At what biaxial strain in the (001) plane does EuGaRu2As (I4mm) get a density of 8.762 g/cm³, within 0.010 g/cm³? Calculations with MACE-MPA-0 in MACE answer that. Keep in mind that calculations could only be done for -0.75, 0, +0.75 and +1.5 %.

A first run at 0 % yields 8.698 g/cm³. So far the result is too low, and stretching a crystal usually lowers its density. That points to -0.75 %, and running it gave 8.766 g/cm³. Close enough: the result is within tolerance, and two runs were needed in total.